# NiPtW2 (Pmmm): choosing the biaxial strain in the (001) plane to obtain a given minimum optical phonon frequency

At what biaxial strain in the (001) plane does the minimum optical phonon frequency of NiPtW2 (Pmmm) come to 25.8 cm⁻¹, within a tolerance of 0.6 cm⁻¹? This is settled by calculations at the EAM level in LAMMPS. Calculations are, however, available only at 0, +0.5, +1 and +1.5 %, so the answer must be drawn from these settings alone.

Starting at 0 %, one obtains 33.7 cm⁻¹. +1 % is taken next, because the first run, made at the outermost setting, returned a value that was too high and so left only one direction open. The value at +1 % is 26.2 cm⁻¹. The result lies within the tolerance, so no further runs are needed.